## Matching a target electron affinity within films with (11-20) faces

We screen 8 films with (11-20) faces for an electron affinity of 3.75 eV, allowing 0.05 eV, with sequential rSCAN calculations in GPAW 26.7.0. We relax all crystal structures with r2SCAN before these calculations. Earlier calculations provide the band gap of each candidate, listed in the following table.

```
candidate,crystal structure,film,band gap (eV)
AlAs(11-20),wurtzite,6.0 Å,1.353
In2AsP(11-20),R3m,4.2 Å,1.942
Si2GeSn(11-20),P3m1,"4.1 Å, H-capped",2.768
GaAlP2(11-20),P3m1,3.8 Å,2.389
NaBiF4(11-20),R-3m,8.0 Å,4.795
Al2PN(11-20),P3m1,8.6 Å,1.526
ZnHgTeSe(11-20),R3m,6.5 Å,1.328
SrGaSiH(11-20),P3m1,8.4 Å,0.704
```

The choice of candidates follows a trend seen in earlier results for films with (11-20) faces. In these, a larger band gap usually comes with a smaller electron affinity. Our first calculation, for AlAs(11-20), gives 4.43 eV. The value exceeds the target. We therefore choose GaAlP2(11-20), whose band gap is larger at 2.389 eV, and obtain 3.78 eV. This crystal fulfils the criterion, which concludes the search.